### Screening crystals that contain caesium for their formation energy

The task here is to find, among 11 crystals that contain caesium, a crystal whose formation energy is -2.671 eV/atom within 0.030 eV/atom. Each candidate is calculated in turn with PET-MAD-S 1.6 in UPET.

Earlier calculations provide the volume per atom of every candidate. These values are collected in the following table.

```
candidate            volume per atom (Å³)
Cs2CuBiCl6 (Fm-3m)                   28.9
Cs2InAgF6 (Fm-3m)                    18.6
CsTlICl (P4mm)                       45.9
Cs2Pb2I3Cl3 (Pmm2)                   43.9
Cs2InCuCl6 (Fm-3m)                   26.7
Cs2NaBr3 (P-3m1)                     39.7
Cs2GeCl6 (Fm-3m)                     30.6
Cs2TeI4Cl2 (I4/mmm)                  42.1
Cs2PbClF6 (Fm-3m)                    22.6
Cs3Rb2Cl5 (P4/mmm)                   33.5
CsBr (CsCl type)                     40.4
```

Among crystals that contain caesium, a larger volume per atom mostly goes with a higher formation energy, as earlier results show. This tells us which candidates to try first.

The search opens with Cs2GeCl6, which gives -1.677 eV/atom. This is too high, so the next candidate should have a smaller volume per atom. We take Cs2InAgF6, with a volume per atom of 18.6 Å³, and obtain -2.658 eV/atom. This is close enough to the target of -2.671 eV/atom, so this is the crystal we set out to find.